**Finding the biaxial strain in the (0001) plane at which Si3Ge3N8 (R3) reaches a target mean nearest-neighbour distance**

In this exercise, we look for the biaxial strain in the (0001) plane at which Si3Ge3N8 (R3) has a mean nearest-neighbour distance of 1.743 Å, to within 0.001 Å. The calculations use PET-MAD-S 1.6+D3(BJ) in UPET 0.3.1. The settings you can choose from are -1.5, -0.75, 0, +0.75 and +1.5 %, and nothing in between can be run.

Starting at 0 %, we obtain 1.756 Å.

At this point the result is too high, and stretching a crystal usually moves its atoms apart. The search therefore continues with -0.75 %, which yields 1.749 Å.

Fitting a straight line through the last two runs gives about -1.39 % for the target. The next run is therefore at -1.5 %, the nearest available setting, and gives 1.743 Å.

This is within the tolerance, so the search ends here.